To find the pressure that gives TiWO4 (Cmmm) a change in volume per atom of -1.43 % (within 0.10 %), I ran the unnamed code with PBEsol at several settings. The calculations can only be done at 2, 4, 6 and 8 GPa, so those are the values to pick from.

The first run, at 6 GPa, gave -2.20 %. That is too low. One run doesn't tell which way to go, so I ran a second one at 4 GPa. It gave -1.49 %. So 4 GPa does it, with -1.49 %. In total I needed two runs.